# ZnBe5Cd3Hg3S12 (P31m): finding the biaxial strain in the (0001) plane that gives the wanted density

This page records a search for the biaxial strain in the (0001) plane that brings the density of ZnBe5Cd3Hg3S12 (P31m) to 4.882 g/cm³ (tolerance 0.020 g/cm³), using PBE in VASP. Runs are possible at -4.5, -3, -1.5 and 0 % and at no other settings.

I started at 0 %, which gives 4.836 g/cm³. The result so far is too low. Since stretching a crystal usually lowers its density, I moved to -3 %, which gives 5.052 g/cm³.

Between -3 % and 0 % lies the target, so -1.5 % is next: 4.941 g/cm³. The search ends without a match. The target of 4.882 g/cm³ lies between the results for -1.5 % and 0 %, which are neighbouring settings, but neither is within the tolerance. The closest is 0 %, with 4.836 g/cm³. A straight line between the two results reaches the target at about -0.7 %.

I have put every run from the steps above into the following table, in the order they were made.

```
strain (%)  density (g/cm³)
0                     4.836
-3                    5.052
-1.5                  4.941
```